### The lattice parameter c of W4MoN5 (Cm) as a function of pressure

Calculations with PBE, done in VASP, are used to find the pressure at which the lattice parameter c of W4MoN5 (Cm) comes to 5.723 Å, within a tolerance of 0.003 Å. For reference, the available settings are 0, 4, 8 and 12 GPa, and no others.

Starting at 0 GPa, the calculation gives 5.766 Å. A value that is too high calls for a change of setting, and pressure usually shortens the lattice parameters. The next choice is 4 GPa, with a result of 5.742 Å. A linear estimate based on the two most recent runs points to about 7.2 GPa. Running at the nearest setting, 8 GPa, gives 5.722 Å. This lies within the tolerance, so the search ends after three runs.